We calculate the maximum instantaneous d-shell moment of 12 crystals of four elements one by one with PBEsol+DMFT in w2dynamics 1.1.5 on the bands of Quantum ESPRESSO 7.5 until one lands within 0.03 μB of 1.48 μB. We relax all structures with r2SCAN+D3(BJ) before these calculations. The DMFT results are for the paramagnetic state at 600 K. We already know the maximum lasting d-shell moment of each candidate from earlier calculations, listed here.

| candidate | structure | max. lasting moment of a d shell (μB) |
|---|---|---|
| VPt2Te3Se3 | P3m1 | 2.10 |
| NbPt2Te3Se3 | P3m1 | 0.37 |
| FeSn2C6N6 | P-3 | 0.03 |
| ZrTiSe2S4 | Pm | 0.00 |
| Zr3TiSe4S4 | Cm | 0.04 |
| ZrHfV2Se8 | C2/m | 1.11 |
| Zr2TiVS8 | P-3m1 | 0.93 |
| V2WSe4S2 | P3m1 | 0.55 |
| WMo3Se4S4 | Cm | 0.08 |
| TiWSe2S2 | P3m1 | 0.06 |
| Hf2VTe2S4 | C2/m | 1.75 |
| TiMoSe2S2 | P3m1 | 0.05 |

The choice draws on earlier results for crystals of four elements: where the maximum lasting d-shell moment is larger, the maximum instantaneous d-shell moment is mostly larger as well.

We start with WMo3Se4S4, which gives 1.74 μB. Above target. Next comes ZrTiSe2S4, with a smaller maximum lasting d-shell moment (0.00 μB), and the result is 1.48 μB. This crystal satisfies the target of 1.48 μB within the tolerance, and the search closes after two runs.